Goal: find, among 13 crystals of space group Cmc2_1 that contain nitrogen, a crystal with a mean nearest-neighbour distance of 2.2201 Å, within 0.0200 Å. We run r2SCAN in the unnamed code on one candidate at a time.

The table below gives the mean atomic mass for all candidates, known in advance.

```
candidate  mean atomic mass (u)
HC2N3                      11.2
Mg2SbN3                    35.4
Ti2N2O                     27.9
CrMo2N3                    47.7
VMo2N3                     47.5
TaZn2N3                    59.0
Al2InN3                    35.1
LiGe2N3                    32.4
Mg2PN3                     20.3
Mg2AsN3                    27.6
TaNbN2                     75.5
WMo2N3                     69.6
In3As2N                    84.7
```

Here's a helpful pattern: among crystals of space group Cmc2_1 that contain nitrogen, the mean atomic mass and the mean nearest-neighbour distance tend to rise together. A higher mean atomic mass mostly means a larger mean nearest-neighbour distance.

1. The first candidate is VMo2N3, which gives 2.1016 Å.
2. This is too low. A crystal with a higher mean atomic mass is next. This is TaZn2N3, with a mean atomic mass of 59.0 u. It gives 1.9578 Å.
3. So TaZn2N3 took us further from the target, even though mean atomic mass said otherwise. Mean atomic mass is only a rough guide, and the search continues. Since the result is below the target, we pick In3As2N with its higher mean atomic mass of 84.7 u. That gives 2.3361 Å.
4. The linear estimate from the last two results says mean atomic mass should be about 76.8 u. We take TaNbN2, with 75.5 u, the closest left, and get 2.2224 Å.

That matches the target of 2.2201 Å within the tolerance, so this crystal is the one we wanted.